## Finding the strain along [001] under uniaxial stress at which MnIr (P4/mmm) reaches a target volume per atom

For MnIr (P4/mmm), we look for the strain along [001] under uniaxial stress that brings the volume per atom to 14.489 Å³, allowing a deviation of 0.005 Å³, and we do so by running HSE06 calculations in the unnamed plane-wave code. The only settings at which we can run the calculation are 0, +0.75, +1.5 and +2.25 %.

The search opens with a run at 0 %, which gives 14.458 Å³. We know that stretching a crystal usually gives it more volume. With the current value too low, this points us toward +0.75 %, and the run there gives 14.488 Å³. Since this is within the tolerance of the target, the search ends at this point.